Searching crystals that contain tellurium for a target density

The aim was to find, among 10 crystals that contain tellurium, a crystal with a density of 5.871 g/cm³ within 0.050 g/cm³. Calculations used LDA in CP2K 2026.2, one candidate after another.

The mean atomic mass of each candidate is known and given in the table.

| candidate | structure | mean atomic mass (u) |
|---|---|---|
| CdHgTeSe | Pmm2 | 130 |
| SnAs2Te2Se2 | R3m | 97 |
| Ga3BiTe2Se4 | Cm | 99 |
| In2TeSe | P-6m2 | 109 |
| Sn2Pb3Te3S2 | Imm2 | 131 |
| Ga2Ge2Te5 | R3m | 103 |
| GeSnSb2Te5 | R3m | 119 |
| ZnTe | zinc blende | 96 |
| Sc4Te3Se3 | Cm | 80 |
| SbAsTe2Se | R3m | 106 |

For crystals that contain tellurium, earlier results show that the density is mostly higher where the mean atomic mass is higher. The search made use of this.

We began with GeSnSb2Te5, which gives 6.505 g/cm³. The value is too high. The next candidate, Ga2Ge2Te5, has a lower mean atomic mass of 103 u and gives 6.554 g/cm³. The result for Ga2Ge2Te5 moved away from the target, against the rule of thumb. The mean atomic mass is not all that counts. To lower the result, we chose Sc4Te3Se3, whose mean atomic mass is lower (80 u). This gives 5.789 g/cm³. The value is too low. The next candidate, SnAs2Te2Se2, has a higher mean atomic mass of 97 u and gives 6.423 g/cm³. The result exceeds the target. ZnTe, with its lower mean atomic mass of 96 u, gives 5.860 g/cm³. It is therefore the crystal we were looking for. The search took five runs.